### On the strain along [0001] under uniaxial stress required for a given transverse strain of Co2NiSi6 (P-3m1)

The task is to find the strain along [0001] under uniaxial stress at which the transverse strain of Co2NiSi6 (P-3m1) reaches 0.611 %, within 0.060 %. This is answered by calculations with PBE in GPAW 26.7.0. Calculations can be carried out only at the following settings: -2.4, -1.2, +1.2 and +2.4 %.

The initial calculation at -1.2 % yields 0.313 %. With the value too low, the choice of the next setting follows from physics: a crystal that is stretched in one direction usually shrinks across it. The run at -2.4 % gives 0.641 %. This lies within the tolerance of the target value, and no further runs are needed.